## Searching among point defects in crystals that contain lead for a prescribed defect formation energy

Among 10 point defects in crystals that contain lead, we look for one whose defect formation energy comes to 2.0 eV within 0.2 eV, calculating the defect formation energy with MACE-MPA-0 in MACE 0.3.16 for one candidate after another. For each of the candidates, the outward shift of the neighbours has been determined in previous calculations. The values are as follows.

\begin{tabular}{lrrr}
\hline
candidate & crystal structure & defect & mean outward shift of neighbours (Å) \\
\hline
Au4PbBi & F-43m & Pb vacancy, cell of 23 atoms & -0.061 \\
CdPbAs2 & I-42d & As-on-Cd antisite, cell of 32 atoms & -0.168 \\
Ba5Al5Pb & P-6m2 & Ba vacancy (14-fold site), cell of 32 atoms & -0.102 \\
PbSe & rock salt & Se vacancy, cell of 31 atoms & 0.062 \\
MgPbC2N4 & C2/m & Mg vacancy, cell of 31 atoms & 0.349 \\
Pd3Pb2As & R-3m & As vacancy, cell of 23 atoms & 0.039 \\
Ge3SnPb2 & I-4m2 & Ge-on-Sn antisite, cell of 30 atoms & -0.161 \\
SrTi2PbO6 & Pmm2 & O vacancy (site 1 of 4), cell of 29 atoms & 0.103 \\
SiGe4SnPb2 & Amm2 & Sn-on-Pb antisite, cell of 32 atoms & -0.048 \\
Pb4Se3S & P4/mmm & Se-on-Pb antisite (next to 4 S and 2 Se), cell of 32 atoms & -0.052 \\
\hline
\end{tabular}

The candidates are chosen with a rule drawn from earlier results for point defects in crystals that contain lead, in which those with a larger outward shift of the neighbours have mostly shown a higher defect formation energy.

The first candidate is the Ba vacancy in Ba5Al5Pb, whose defect formation energy comes out as 1.5 eV. Since the result falls short of the target, we turn to a larger outward shift of the neighbours and take the Pb vacancy in Au4PbBi, with −0.061 Å, which gives 0.7 eV. Contrary to the rule of thumb, the Pb vacancy in Au4PbBi takes the result further from the target, which shows that the outward shift of the neighbours is not the only factor at work. We continue the search all the same. As the last result is too low, we move to the As vacancy in Pd3Pb2As, whose outward shift of the neighbours is larger at 0.039 Å, and obtain 1.5 eV. A straight line through the last two results puts the target at an outward shift of the neighbours of about 0.102 Å. Of the candidates left, the O vacancy in SrTi2PbO6 comes nearest, with 0.103 Å, and it gives 5.2 eV. Joining the last two results by a straight line suggests an outward shift of the neighbours of about 0.048 Å for the target. Among the crystals not yet calculated, the Se vacancy in PbSe, with 0.062 Å, lies nearest, and its result is 2.0 eV. This meets the target 2.0 eV within the tolerance, and the search among the crystals concludes after five runs.